Target: a density of states near the Fermi level of 0.874 states/eV per atom for Sc2Ta2GaAs (F222), within 0.010 states/eV per atom. Setting varied: thickness of a film with (110) faces. Method: PBE in VASP. For this question, the choice is limited to 4.5, 6.8, 9.1 and 11.4 Å, since those are the only settings at which runs are possible.

At 9.1 Å, the result is 0.618 states/eV per atom. This falls short of the target, but the direction of change is not yet known. A run at 6.8 Å gives 0.766 states/eV per atom.

Since the last step moved toward the target without reaching it, we go further, to 4.5 Å, and obtain 0.879 states/eV per atom. This is acceptably close to the target of 0.874 states/eV per atom, so the search is complete.